### Which of the crystals of space group R3m has the wanted band gap

Question: which of 12 crystals of space group R3m has a band gap of 0.5 eV, within 0.1 eV? Band gap was calculated one candidate at a time with PW91 in SIESTA. All calculations use structures relaxed previously with PBEsol. Candidates with their known mean atomic mass:

```
candidate      mean atomic mass (u)
Lu2CoPtSb2                      141
Lu4CoNiPt2Sb4                   141
K4ZnAsP                          47
HfTiC                            79
Pb5TeSeS3                       134
RbLiTaNbO6                       46
GaInN2                           53
Mg3CdSiSnO8                      33
Zr3CN                            60
ScZnAlO4                         29
Nb2AlCo7Mo3                      70
Al4InSb2As3                      69
```

Among crystals of space group R3m, a higher mean atomic mass has mostly gone with a smaller band gap in earlier results, so the search uses that. RbLiTaNbO6 first: 2.5 eV. Since the value is too high, a higher mean atomic mass is needed. Pb5TeSeS3, with 134 u, gives 0.4 eV. That is close enough to 0.5 eV to be within the tolerance, so this crystal is the one sought.